To find the share of P replaced by As at which Al2GaP3 (Imm2) has a formation energy of -0.479 eV/atom (within 0.007 eV/atom), calculations were run with MACE-MPA-0+D3(BJ) using MACE. Calculations exist at 0, 33.3, 66.7 and 100 %. Settings in between were not run.

Starting at 0 %, the calculation gives -0.522 eV/atom.
The search started at one end of the available settings. That first value is too low, so the remaining candidates all lie on one side, and 66.7 % comes next. Its result is -0.437 eV/atom.
A straight line through the last two runs reaches the target at about 34 %. The nearest available setting is 33.3 %, which gives -0.480 eV/atom.
The run at 33.3 % gives -0.480 eV/atom, which meets the target of -0.479 eV/atom. In all, three runs were made.